At which biaxial strain in the (0001) plane does the minimum direct gap of AlBN2 (P3m1) reach 5.1 eV, within 0.1 eV? Calculations with LDA in SIESTA 5.4.2 answer this. Runs are possible only at -3.6, -2.4, -1.2 and 0 %.

The search begins at 0 %, which gives 5.5 eV. The first run used a setting at one end of the range. Its value was too high. Only settings on one side remain. The next run uses -2.4 %. It gives 5.3 eV. The direction was right, but the step was too small. The next run is at -3.6 % and gives 5.1 eV. The result is close enough to the target. No further runs are needed.

Each run above appears in the table below. The rows follow the order of the runs.

| strain (%) | minimum direct gap (eV) |
|---|---|
| 0 | 5.5 |
| -2.4 | 5.3 |
| -3.6 | 5.1 |